The volume per atom of crystals that contain yttrium: a search for a target value

We search among 11 crystals that contain yttrium for one whose volume per atom equals 25.151 Å³ to within 1.000 Å³. Each candidate is calculated in turn, using PBE in the unnamed code. Below, the candidates are listed together with their mean atomic mass, which is already known.

| candidate | structure | mean atomic mass (u) |
|---|---|---|
| Y3W | Cu3Au type | 113 |
| YZr2 | cubic Laves | 90 |
| Y2WC6 | Fm-3m | 48 |
| Y3Zr2F | I4/mmm | 78 |
| YAl2N3 | P4/mmm | 31 |
| YF4 | I4/mmm | 33 |
| YSc2 | P6/mmm | 60 |
| LuY3O2 | P6/mmm | 79 |
| Y2GeS4 | C2/m | 54 |
| YTaI6 | P4/mmm | 129 |
| YAl3N4 | Cm | 28 |

Among crystals that contain yttrium, a higher mean atomic mass has mostly gone together with a larger volume per atom in earlier results, and the search uses this to decide which candidate to try. The search begins with YF4, which yields 17.443 Å³. The result falls short of the target. We therefore choose Y2GeS4, with its higher mean atomic mass of 54 u, and the calculation gives 24.622 Å³. Because this result meets the target of 25.151 Å³ within the tolerance, this crystal is the one the search was after.